The task: find the biaxial strain in the (010) plane at which the in-plane stress of BaZrS3 (Pnma) comes to -3.68 GPa, within 0.40 GPa. The runs use PBEsol in VASP 6.6.1. For this search, the available settings are -3, -1.5, +1.5 and +3 %. Values in between cannot be calculated.

The first run, at +1.5 %, gives 2.13 GPa. Our value is too high. Because more stretching needs more tensile stress, the search moves toward -1.5 %. That run gives -2.03 GPa. Draw a straight line through the last two results. It hits the target at about -2.7 %. We run the nearest setting, -3 %, and get -3.63 GPa. This is within the tolerance. The search ends.